**Finding the biaxial strain in the (001) plane that gives Ag (fcc) a set c-axis Drude plasma energy**

Elk calculations with WC guide the search. The target is a c-axis Drude plasma energy of 9.19 eV for Ag (fcc), within 0.01 eV. We vary the biaxial strain in the (001) plane. We take the structures as relaxed with PBEsol. The runs exist for -1.5, -0.75, +0.75 and +1.5 %, and for no other settings.

At −1.5 % the calculation gives 9.24 eV.

The first run used a setting at one end of the range and gave a value that is too high. Only settings on one side remain. The next run therefore uses +0.75 %, which gives 9.19 eV. The result is within the tolerance, so no further run is needed.